Screening crystals of space group P-43m that contain tellurium by band gap

The aim is to find, among 10 crystals of space group P-43m that contain tellurium, a crystal whose band gap comes to 0.7 eV within 0.1 eV. The band gap of one candidate at a time is calculated with LDA in FLEUR MaX-R8.1. The geometries come from an earlier relaxation with PBEsol and were kept as they were for the present calculations. For every candidate, the mean atomic mass is known in advance and is listed in the following table.

```json
[
  {"candidate": "Li3GaPbTe4", "mean atomic mass (u)": 90},
  {"candidate": "K4SnTe4", "mean atomic mass (u)": 87},
  {"candidate": "SrLi3GaTe4", "mean atomic mass (u)": 77},
  {"candidate": "Be4TeS3", "mean atomic mass (u)": 32},
  {"candidate": "Be4Te3S", "mean atomic mass (u)": 56},
  {"candidate": "MgMn3Te4", "mean atomic mass (u)": 87},
  {"candidate": "MgBe3Te4", "mean atomic mass (u)": 70},
  {"candidate": "ZnHg3Te4", "mean atomic mass (u)": 147},
  {"candidate": "Zn3HgTe4", "mean atomic mass (u)": 113},
  {"candidate": "MgZn3Te4", "mean atomic mass (u)": 91}
]
```

For crystals of space group P-43m that contain tellurium, earlier results show that the mean atomic mass and the band gap mostly move in opposite directions, with a higher mean atomic mass usually meaning a smaller band gap. This pattern guided which candidates were tried.

1. The search begins with MgMn3Te4, and the calculation gives 0.0 eV.
2. That result is too low, so the next candidate is a crystal with a lower mean atomic mass: Be4Te3S, whose mean atomic mass is 56 u. It gives 1.7 eV.
3. A linear estimate from the last two results suggests a mean atomic mass of about 74 u. Among the crystals not yet calculated, SrLi3GaTe4 is the closest, at 77 u, and its result is 0.7 eV.

This crystal is the one that was looked for, and the search stopped here.